### Searching crystals that contain gallium for a given band gap

The task is to find, among 12 crystals that contain gallium, one with a band gap of 0.25 eV, within 0.05 eV. Candidates are calculated one by one with PBEsol in VASP.

Earlier calculations give the mean nearest-neighbour distance of each candidate:

```json
[
  {"candidate": "GaIn3N4 (C2/m)", "mean nearest-neighbour distance (Å)": 2.1935},
  {"candidate": "La2GaInNi8 (P-6m2)", "mean nearest-neighbour distance (Å)": 2.4997},
  {"candidate": "Al2Ga2SbAs2P (C2)", "mean nearest-neighbour distance (Å)": 2.4381},
  {"candidate": "LaSc5GaN7 (Cm)", "mean nearest-neighbour distance (Å)": 2.1493},
  {"candidate": "Ga2InSb3 (R3)", "mean nearest-neighbour distance (Å)": 2.6733},
  {"candidate": "Y2ScGaN4 (P4mm)", "mean nearest-neighbour distance (Å)": 2.1602},
  {"candidate": "MgSc2Ga2 (P4/mbm)", "mean nearest-neighbour distance (Å)": 2.6881},
  {"candidate": "Al3GaInAs5 (Cm)", "mean nearest-neighbour distance (Å)": 2.4699},
  {"candidate": "Al3Ga2AsN4 (Imm2)", "mean nearest-neighbour distance (Å)": 1.9801},
  {"candidate": "TiGa2Ag (P4/mmm)", "mean nearest-neighbour distance (Å)": 2.7732},
  {"candidate": "YGaCu2O4 (Imm2)", "mean nearest-neighbour distance (Å)": 1.8893},
  {"candidate": "LaGaO3 (cubic perovskite)", "mean nearest-neighbour distance (Å)": 2.0933}
]
```

Among crystals that contain gallium, earlier results link the two properties. When the mean nearest-neighbour distance is larger, the band gap is mostly smaller. The choice follows this.

For LaSc5GaN7, the first candidate, the calculation gives 0.40 eV.

The last result is too high. So a crystal with a larger mean nearest-neighbour distance is next: GaIn3N4, with 2.1935 Å. It gives 0.29 eV.

This crystal matches the target 0.25 eV. The search stops after two runs.